# Choosing the share of La replaced by Sc that gives LaAlO3 (cubic perovskite) a wanted band gap

At which share of La replaced by Sc does the band gap of LaAlO3 (cubic perovskite) come to 1.946 eV, within 0.060 eV? This is answered with calculations in VASP, using r2SCAN. The only settings that can be computed are 0, 25, 50, 75 and 100 %.

At 50 %, the first run gives 2.386 eV. This value is too high. One run does not show which way to go. A second run is therefore made at 75 %. It gives 2.102 eV. A straight line through the two latest runs suggests about 89 %. The run is made at 100 %, the closest available setting. It gives 1.821 eV. The settings 75 % and 100 % are neighbours. The target of 1.946 eV lies between their results. Neither result is within the tolerance. The closer one comes from 100 %, with 1.821 eV. A straight line between the two results reaches the target at about 89 %.

The table below gives each run in turn. The sequence matches the order of the work.

| share replaced (%) | band gap (eV) |
|---|---|
| 50 | 2.386 |
| 75 | 2.102 |
| 100 | 1.821 |